# Search among crystals of space group F-43m for a target formation energy

Using PBE in GPAW 26.7.0, calculate the formation energy of 14 crystals of space group F-43m one by one until one comes to -1.07 eV/atom within 0.10 eV/atom. The table gives the mean atomic mass of every candidate, already known before the search.

| candidate | mean atomic mass (u) |
|---|---|
| BaSrScTaO6 | 54.7 |
| CoCuAgSn | 87.3 |
| GaCu2Ag | 76.2 |
| YFeNi4Se8 | 72.2 |
| Cr4AlCuTe8 | 94.2 |
| GaNiCuPd | 74.6 |
| V4AlTe8 | 96.3 |
| CdZnS2 | 60.5 |
| NiAu2Sn | 142.8 |
| ScNbFe4 | 60.2 |
| ZnCdCo4O8 | 38.7 |
| CuAgPdSn | 99.1 |
| BaSrZrTiO6 | 46.0 |
| ZnSO4 | 26.9 |

Within crystals of space group F-43m, earlier results suggest that a higher mean atomic mass mostly means a higher formation energy. Candidates picked with that in mind.

1. Began with ScNbFe4 and got -0.22 eV/atom.
2. That is above the target. Moved to a lower mean atomic mass with ZnCdCo4O8, at 38.7 u. Result: -1.09 eV/atom.

This crystal meets the target of -1.07 eV/atom. Search ended after two runs.